The question is at which biaxial strain in the (0001) plane the band gap of Mg4TeSeS2 (P3m1) reaches 1.270 eV, within 0.020 eV. We answer it with PBEsol calculations in VASP. Only -2, -1, 0, +1 and +2 % are possible settings for a run here.

Run one, at 0 %: 1.364 eV.

This is above the target, and one run is not enough to know which way to move. At -2 % the result is 1.189 eV.

Fit a straight line to the last two results and the target lands at roughly -1.1 %. At -1 %, the nearest setting, we get 1.281 eV.

That lands within the tolerance around the target 1.270 eV, and we stop.